## Finding the biaxial strain in the (0001) plane for a target minimum direct gap in LuYO3 (P3m1)

This search concerns LuYO3 (P3m1) and its minimum direct gap. The target is 5.88 eV, with a tolerance of 0.01 eV. The setting to vary is the biaxial strain in the (0001) plane, and the runs use HSE06@PBE in GPAW. All structures had already been relaxed with PBE. This is a different method from the one used for the values. The only settings that can be computed are -3, -1.5, 0, +1.5 and +3 %.

The first setting tried is 0 %. The calculation gives 5.80 eV. This value is too low. One run does not show which way to go. A second run is therefore made at +3 %. It gives 5.68 eV.

The last two runs define a straight line. That line meets the target at about -2.0 %. The next run is at the nearest available setting, -1.5 %, and gives 5.88 eV. This value is close enough to 5.88 eV. The search ends after three runs.